The question is which of 8 crystals of space group Immm has a transverse speed of sound of 3.42 km/s, within 0.03 km/s. The transverse speed of sound is calculated for one candidate at a time with SevenNet-0+D3(BJ) in SevenNet.

Values of mean nearest-neighbour distance known from earlier calculations are listed below for each candidate:

| candidate | mean nearest-neighbour distance (Å) |
|---|---|
| Y2InN3 | 2.3978 |
| Al2InN3 | 2.0313 |
| Lu2InN3 | 2.3415 |
| Zr2HfSiO8 | 1.9230 |
| Ga2InN3 | 2.1295 |
| Hf2TiSnO8 | 2.0200 |
| HfTi2SiO8 | 1.8747 |
| Sc2InN3 | 2.2443 |

Among crystals of space group Immm, transverse speed of sound mostly falls as mean nearest-neighbour distance rises according to earlier results. This trend was used to pick the next candidate.

The search begins with Al2InN3. Its transverse speed of sound comes out as 4.55 km/s. Too high a value is obtained, so the search moves to a larger mean nearest-neighbour distance. Y2InN3, at 2.3978 Å, gives 3.38 km/s. A linear estimate from the last two results places the target near a mean nearest-neighbour distance of 2.3853 Å. The closest remaining candidate is Lu2InN3, at 2.3415 Å, which gives 2.80 km/s. For Lu2InN3, the result went the wrong way despite its mean nearest-neighbour distance. Other factors besides mean nearest-neighbour distance clearly play a part, so further candidates are calculated. As the result is below the target, Ga2InN3 was chosen next for its smaller mean nearest-neighbour distance (2.1295 Å). This gives 3.44 km/s. This crystal meets the tolerance and is the one that was looked for.